**Crystals that contain zinc: selection of a candidate by band gap**

This search examines 12 crystals that contain zinc for a band gap of 1.4 eV, with a tolerance of 0.1 eV. Each candidate is calculated individually with vdW-DF-cx, using VASP. The calculations were performed on structures that had been relaxed with r2SCAN beforehand. Known values of the mean atomic mass are listed for each candidate in the table below.

| candidate | structure | mean atomic mass (u) |
|---|---|---|
| Zn4HgTe5 | I-4 | 110.01 |
| ZnSnPb2Te4 | P2/m | 138.61 |
| ZnGeN2 | Ima2 | 41.51 |
| ZnBeS2 | I-42d | 34.63 |
| ZnF2 | P4_2/mnm | 34.46 |
| ZnHgTeSe | P3m1 | 118.14 |
| Mg3ZnF8 | Immm | 24.19 |
| ZnCd2C3N6 | C2/m | 34.19 |
| Zn2GaIn3O8 | R-3m | 48.07 |
| ZnCN2 | R-3m | 26.35 |
| CdZnS2 | I-42d | 60.48 |
| ZnRu2Ge | P4/mmm | 85.04 |

Since earlier results for crystals that contain zinc show a smaller band gap mostly where the mean atomic mass is higher, the candidates are chosen with this in view.

1. The search begins with ZnCN2, which gives 2.1 eV.
2. Since the result is too high, the search moves to a higher mean atomic mass. The candidate Zn2GaIn3O8, whose mean atomic mass is 48.07 u, gives 1.5 eV.

It is thus the crystal that was sought, and the search ends here.